**Finding the pressure that gives GaAlN2 (P4/mmm) the density I want**

The aim is to locate the pressure for which the density of GaAlN2 (P4/mmm) comes to 6.04 g/cm³ within 0.04 g/cm³, using PET-OMat-S in UPET. Keep in mind that the available settings are limited to 0, 5, 10 and 20 GPa.

The search begins at 0 GPa, which gives 5.69 g/cm³. The value so far is too low, and since pressure raises the density, the next setting to try is 10 GPa, which gives 5.92 g/cm³. Following a linear estimate based on the last two runs, the target lies near 15.2 GPa. The nearest available choice, 20 GPa, gives 6.12 g/cm³. The target of 6.04 g/cm³ lies between the results for 10 GPa and 20 GPa, which are neighbouring settings, but neither result is within the tolerance. The closest is 20 GPa at 6.12 g/cm³, and a straight line between the two results would reach the target at about 16.0 GPa.

Here is the full list of runs, in the same order as I went through them above.

```
pressure (GPa)  density (g/cm³)
0                          5.69
10                         5.92
20                         6.12
```